I looked for the biaxial strain in the (0001) plane that brings the effective hole mass of MoSe2 (R3m) to 0.797 mₑ, within 0.010 mₑ, using LDA in GPAW and trying one setting after another. The settings open to us are -1.5, -0.75, 0, +0.75 and +1.5 %, and no other values can be run.

I started at 0 % and got 0.909 mₑ.

Since the result was too high and one point alone gives no direction, I added a run at +1.5 %, which came out at 0.790 mₑ. Since this lies within the tolerance, the search was complete after two runs.